I search for the biaxial strain in the (010) plane that brings the density of W3MoSe8 (Pmm2) to 8.99 g/cm³ ± 0.03 g/cm³, calculating with GFN1-xTB in tblite 0.8.0. Available settings: -2, -1, 0, +1 and +2 %. Calculations at other settings are not possible.

The first run, at 0 %, gives 9.29 g/cm³. My current result is too high, and stretching a crystal usually lowers its density. I therefore chose +1 % and obtained 9.14 g/cm³. From a straight line through the last two points, the target lies at roughly +2.0 %. I use +2 % and get 8.98 g/cm³. The value is close enough to 8.99 g/cm³, so I end the search after three runs.